### Which of the crystals that contain tantalum has the wanted density of states near the Fermi level

Which of 15 crystals that contain tantalum has a density of states near the Fermi level of 0.432 states/eV per atom, within 0.030 states/eV per atom? We calculate the density of states near the Fermi level for one candidate at a time with PBE in GPAW.

The table below shows the mean nearest-neighbour distance of each candidate, as found in earlier calculations.

| candidate | mean nearest-neighbour distance (Å) |
|---|---|
| HfTaNb2Si4 (Pmm2) | 2.632 |
| Ta2Te5 (I4/mmm) | 2.645 |
| TaAlAgRu (F-43m) | 2.750 |
| Ta2Co3Ru3 (Pmmm) | 2.642 |
| TaMoAs3 (C2/m) | 2.561 |
| TaSi4C5 (Cm) | 1.924 |
| Mg2ScTaS6 (Fm-3m) | 2.610 |
| BaCaTa2O6 (I-42m) | 2.185 |
| Ta2NbAl6 (C222) | 2.724 |
| HfTaSiC (R3m) | 2.352 |
| TaInS2 (P-6m2) | 2.585 |
| TaNbS5 (Amm2) | 2.392 |
| Hf2TaNbC4 (P4/mmm) | 2.262 |
| TiTa2C3 (Immm) | 2.205 |
| TiTaW (P3m1) | 2.708 |

Earlier results for crystals that contain tantalum link the two properties: a larger mean nearest-neighbour distance usually means a higher density of states near the Fermi level. We use this to choose. The first candidate is Ta2NbAl6. Its density of states near the Fermi level comes out as 0.721 states/eV per atom. The value is too high. Next comes TaMoAs3, whose mean nearest-neighbour distance is smaller, at 2.561 Å. It gives 0.428 states/eV per atom. The target was 0.432 states/eV per atom, and this crystal meets it. We stop after two runs.